# How to pick, from crystals of space group R3m, a crystal with a given mean nearest-neighbour distance

Here we search among 9 crystals of space group R3m for a crystal with a mean nearest-neighbour distance of 2.5621 Å, give or take 0.0200 Å. Each candidate is calculated separately with rVV10 in Quantum ESPRESSO 7.5. The following table lists the candidates together with their mean atomic mass, which is already known.

```
candidate    mean atomic mass (u)
GeSb2Te4                      118
GeSb2Te2Se2                   104
MoS2                           53
GeSb2S4                        63
SiSn                           73
Ge2C3                          36
SnBiSbS4                       83
SnBiSbSe4                     109
WS2                            83
```

Earlier results for crystals of space group R3m show that those with a higher mean atomic mass mostly have a larger mean nearest-neighbour distance as well, and we can use this to guide our choice.

1. Our first choice is GeSb2Te2Se2. Its mean nearest-neighbour distance turns out to be 2.9255 Å.
2. The result is too high. Following our rule, we turn to SiSn, which has a lower mean atomic mass of 73 u, and obtain 2.5656 Å.

That is close enough to 2.5621 Å, which makes this crystal the one we wanted. We needed two runs to find it.